Which of the crystals of space group P2_1/m has the wanted transverse speed of sound

We look for a crystal among 11 crystals of space group P2_1/m whose transverse speed of sound is 1.5 km/s, to within 0.1 km/s. Candidates are calculated one by one with PET-OMat-S in UPET. We already have the mean nearest-neighbour distance of every candidate from earlier calculations. These values are:

```
candidate   mean nearest-neighbour distance (Å)
TiIrSi2                                   2.443
YSc2N3                                    2.270
MnRuP2                                    2.295
K6InAs3                                   3.091
NiRuGe2                                   2.422
Ti2Ni2SiGe                                2.420
Hf2VC3                                    2.196
Hf2VN3                                    2.182
TiVSi4                                    2.478
HfNb                                      2.865
Zr3CN2                                    2.297
```

Among crystals of space group P2_1/m, a larger mean nearest-neighbour distance has mostly gone with a lower transverse speed of sound in earlier results. We use this to pick the next candidate. The search begins with NiRuGe2, and the result is 2.5 km/s. Since the result exceeds the target, the next choice is TiIrSi2, whose mean nearest-neighbour distance of 2.443 Å is larger. It yields 2.5 km/s. The value is too high, which points to a larger mean nearest-neighbour distance. The next choice, TiVSi4 at 2.478 Å, yields 4.5 km/s. With TiVSi4 the value moved the wrong way, despite its mean nearest-neighbour distance. Other factors matter too, and the search goes on. Since the result exceeds the target, the next choice is K6InAs3, whose mean nearest-neighbour distance of 3.091 Å is larger. It yields 1.3 km/s. Too low. Moving to a smaller mean nearest-neighbour distance, the search takes HfNb, at 2.865 Å, which returns 1.6 km/s. That matches the target of 1.5 km/s, so this crystal is the one sought.